To answer at which pressure the lattice parameter c of Sc3InN4 (C2/m) reaches 5.585 Å within 0.003 Å, runs with PBE in SIESTA are carried out. Within this work, runs are possible at 0, 1.5, 3, 4.5 and 6 GPa and at no other settings.

At 0 GPa, the first run yields 5.599 Å.

It is known that pressure usually shortens the lattice parameters. With the present value too high, the next run therefore uses 3 GPa, which yields 5.569 Å.

The last two runs, joined by a straight line, place the target at about 1.4 GPa. At 1.5 GPa, the nearest setting to that, the result is 5.584 Å.

Here the tolerance is met, and the search stops after three runs in total.